# Substitution energy across sulfur-doped crystals that contain nitrogen: search for a target value

This search looks through 9 sulfur-doped crystals that contain nitrogen for a substitution energy of 6.182 eV, within 0.200 eV. I ran r2SCAN+rVV10 calculations in the unnamed plane-wave code for one candidate after another. From earlier calculations I already have the distance to the site's neighbours for every candidate, as shown in the following table.

| candidate | crystal structure | defect | mean distance to neighbours (Å) |
|---|---|---|---|
| ZrHf2Ta3N6 | P3m1 | S-doped, cell of 48 atoms | 2.3784 |
| Sc2InN3 | P-3m1 | S-doped, cell of 24 atoms | 2.4283 |
| BN | wurtzite | S-doped, cell of 72 atoms | 1.7851 |
| MnCN2 | R-3m | S-doped, cell of 32 atoms | 1.5829 |
| Si3N4 | P6_3/m | S-doped, cell of 42 atoms | 2.1639 |
| W2N3 | P6_3/mmc | S-doped, cell of 40 atoms | 2.3952 |
| Y4HfN5 | I4/m | S-doped, cell of 30 atoms | 2.5865 |
| HfTi7N4 | Amm2 | S-doped, cell of 24 atoms | 2.2683 |
| HfTi2N3 | P2/m | S-doped, cell of 24 atoms | 2.3714 |

For sulfur-doped crystals that contain nitrogen, earlier results show that a larger distance to the site's neighbours mostly goes with a lower substitution energy, and I choose the next candidate on that basis.

My first calculation was for S-doped W2N3. It gave -1.702 eV. To bring the value up, I picked S-doped BN, with a smaller distance to the site's neighbours (1.7851 Å), and got 9.071 eV. The result is above the target. Next came S-doped HfTi7N4, with a larger distance to the site's neighbours of 2.2683 Å, which gave 1.831 eV. Since the value falls short of the target, I took S-doped Si3N4, whose distance to the site's neighbours is smaller at 2.1639 Å. The result was 6.102 eV. With this result inside the tolerance, I have found the crystal, after four runs.